The goal is the strain along [1-100] under uniaxial stress at which Ga4TeSeS2 (P3m1) has a mean nearest-neighbour distance of 2.4357 Å, to within 0.0008 Å. Each run uses PBE+D3(BJ) in GPAW 26.7.0. Only -2, -1, 0, +1 and +2 % are open to calculation.

We start at 0 % and get 2.4479 Å.

The value so far is too high. Since stretching a crystal usually moves its atoms apart, the next setting is −1 %. It gives 2.4413 Å.

Assuming a straight line through the last two runs, the target falls at about −1.8 %. The nearest setting, −2 %, gives 2.4353 Å.

That is within the tolerance, so no further run is needed. Total: three runs.